### Search among crystals of space group I-43d for a set mean nearest-neighbour distance

Among 8 crystals of space group I-43d, we look for a mean nearest-neighbour distance of 2.7812 Å within 0.0400 Å, calculating one candidate after another with PBEsol in the unnamed plane-wave code.

The known mean atomic mass of all candidates is listed in the following table.

\begin{tabular}{lr}
\hline
candidate & mean atomic mass (u) \\
\hline
Sn3N4 & 58.88 \\
La3Au3As4 & 130.73 \\
Ge3N4 & 39.13 \\
La3Pt3As4 & 130.17 \\
La3Pd3As4 & 103.57 \\
Si3N4 & 20.04 \\
Zr3N4 & 47.10 \\
Zr3Ni3Sb4 & 93.68 \\
\hline
\end{tabular}

In earlier results for crystals of space group I-43d, the mean atomic mass and the mean nearest-neighbour distance mostly rose together, with a higher mean atomic mass matching a larger mean nearest-neighbour distance. This informs which candidate comes next.

First, Ge3N4: the result is 1.8493 Å. The result falls short of the target. We move to a higher mean atomic mass and take La3Pt3As4 (130.17 u), which yields 2.7451 Å. This crystal falls within the tolerance and is therefore the match. The search took two runs.